# Tuning the minimum direct gap of CuSbS2 (Pnma) by biaxial strain in the (100) plane

I want to know at what biaxial strain in the (100) plane the minimum direct gap of CuSbS2 (Pnma) comes to 1.006 eV, within 0.020 eV, and I determine this from BEEF-vdW calculations run in VASP. The geometries come from an earlier relaxation with r2SCAN. My runs are limited to -2.4, -1.2, 0, +1.2 and +2.4 %.

My first setting was +1.2 %, which gives 0.765 eV. Too low. A single run gives no direction, so I added a run at +2.4 % and got 0.640 eV. A straight line through the last two runs reaches the target at about −1.1 %. The nearest available setting is −1.2 %, which gives 0.997 eV. That is within tolerance, so I stopped there.